A search for a given elastic constant C12 among crystals of space group R3

Which of 13 crystals of space group R3 has an elastic constant C12 of 120 GPa, within 2 GPa? The elastic constant C12 is calculated with rigid-ion Morse in LAMMPS 22 Jul 2025, one candidate at a time. For each candidate, the mean nearest-neighbour distance was obtained in earlier calculations. The values are collected here.

```
candidate       mean nearest-neighbour distance (Å)
CaSc2ZrO6                                     2.104
BaZrFe2O6                                     2.049
ZrMn2GeO6                                     1.968
Mg4Ti2SiGeO12                                 1.876
SrSc2TiO6                                     2.038
TiCo2SnO6                                     1.976
ZrTiZn2O6                                     1.981
LiAlSn2O6                                     1.967
MgZn3Si2Sn2O12                                1.893
Cr3FeO6                                       1.933
Ti2AlCuO6                                     1.888
TiNi2SnO6                                     1.971
CrFe3O6                                       1.916
```

The choice is guided by earlier results for crystals of space group R3, where a lower elastic constant C12 is mostly found together with a larger mean nearest-neighbour distance. Starting with ZrMn2GeO6, the result is 125 GPa. Too high. A larger mean nearest-neighbour distance is needed, so ZrTiZn2O6 (1.981 Å) is next, giving 124 GPa. That is too high, so the next candidate should have a larger mean nearest-neighbour distance: SrSc2TiO6, with 2.038 Å. It gives 121 GPa. Since the result lies within the tolerance, the search is over and this crystal is the one sought.